Tuning the volume per atom of Pb4Te3Se (Pm-3m) by strain along [110] under uniaxial stress

The aim is to find the strain along [110] under uniaxial stress that gives Pb4Te3Se (Pm-3m) a volume per atom of 31.908 Å³, to within 0.020 Å³. Runs with PBEsol in GPAW settle the question. Runs are available only at the following settings: -2, -1, 0, +1 and +2 %.

The first run, at +1 %, gives 32.117 Å³.

So far the result is too high. It is known that stretching a crystal usually gives it more volume, which points the search toward 0 %. That run gives 32.017 Å³.

A straight line through the last two runs reaches the target at about -1.1 %. The nearest available setting is -1 %, which gives 31.916 Å³.

That falls within the tolerance, which completes the search in three runs.